The formation energy of 12 crystals of four elements is calculated one by one with PBEsol (unnamed code) until one reaches -2.186 eV/atom within 0.100 eV/atom. Listed below: candidates and mean atomic mass (known beforehand).

\begin{tabular}{lrr}
\hline
candidate & structure & mean atomic mass (u) \\
\hline
MgHg5Te3Se3 & P3m1 & 137 \\
Mg2Zn3CdO6 & Cm & 38 \\
Ca2TaBiO6 & Pmm2 & 57 \\
Li4TiCO6 & C2 & 15 \\
HfTaNbC3 & P3m1 & 81 \\
Ti4In2NO & P-3m1 & 56 \\
Mg2CdWTe6 & Fm-3m & 111 \\
ZrHf3Al2C2 & P3m1 & 88 \\
Al3Ga4InAs8 & Pm & 67 \\
LaScGa2O6 & I-42m & 42 \\
Ti4Ni3Si3Ge2 & C2 & 50 \\
In8As4PN3 & R3m & 81 \\
\hline
\end{tabular}

Guide for the search: in earlier results for crystals of four elements, formation energy mostly rises with mean atomic mass, a higher mean atomic mass going with a higher formation energy. Run 1, Ti4Ni3Si3Ge2: formation energy -0.436 eV/atom. Above target. The next candidate, Li4TiCO6, has a lower mean atomic mass of 15 u and returns -2.226 eV/atom. This is the crystal sought. Search closed.